The task is to find the pressure at which the band gap of H3SeC4 (P2_1/c) reaches 2.23 eV, to within 0.02 eV. Calculations with PBEsol+D3(BJ) in GPAW are used to answer it. Relaxed structures from r2SCAN+D3(BJ) served as the starting point for these calculations. Only the settings 0, 1.5, 3 and 6 GPa are available for calculation.

The first run, at 0 GPa, gives 2.35 eV. Because the first setting was at the edge of the range and its value was too high, the remaining settings all lie in one direction. 3 GPa follows and returns 2.12 eV. On a linear estimate the target lies at roughly 1.6 GPa, so the next run was at 1.5 GPa. It gives 2.22 eV. That is close enough to the target, and the search stops at this point.